Tuning the onset of strong absorption of Ga2S3 (Cc) by share of Ga replaced by In

Ga2S3 (Cc): which share of Ga replaced by In gives an onset of strong absorption of 2.92 eV, to within 0.02 eV? Calculations with PBEsol in VASP 6.6.1 should answer this. Calculations are limited to the settings 0, 25, 50, 75 and 100 %.

Starting at 25 % gives 2.95 eV. That is above the target. With only one point the direction is unclear, so a second run at 75 %, giving 2.77 eV. The target lies between the results at 25 % and 75 %, so next run at 50 %, between the two: 2.91 eV. This is close enough to 2.92 eV, so the search ends here, after three runs.